For V10Si3Sn3 (P-62m), the biaxial strain in the (10-10) plane is varied until the density comes to 6.713 g/cm³, within 0.010 g/cm³. The calculations use PET-OMAD-S in UPET. The available settings are -3.6, -2.4, -1.2 and 0 %, and runs at any other setting are not possible.

Run 1, at -2.4 %: 6.913 g/cm³. Stretching a crystal usually lowers its density. With the value too high, -1.2 % is the next setting, and it yields 6.815 g/cm³. The last two results, joined by a straight line, reach the target at about 0.0 %. At 0 %, the nearest available setting, the result is 6.716 g/cm³. This is within the tolerance, and the search ends after three runs.